Finding the strain along [100] under uniaxial stress that gives NiIrRu2 (Pmm2) a chosen volume per atom

At which strain along [100] under uniaxial stress does the volume per atom of NiIrRu2 (Pmm2) reach 12.98 Å³, within 0.01 Å³? Calculations with PBEsol in Quantum ESPRESSO answer this. We are restricted to the settings 0, +0.5, +1 and +1.5 %, since these are the only ones for which calculations can be run.

At 0 %, the starting point, the result is 12.89 Å³. The value so far is too low. Since stretching a crystal usually gives it more volume, the next setting lies on the side that corrects this, and it is +0.5 %. It gives 12.93 Å³. A straight line through the last two points meets the target at about +1.13 %. The nearest available setting, +1 %, yields 12.95 Å³. A linear estimate from the last two runs places the target near +1.75 %. We take the nearest available setting, +1.5 %, and obtain 12.98 Å³. With this result inside the tolerance, the search is complete. It took four runs.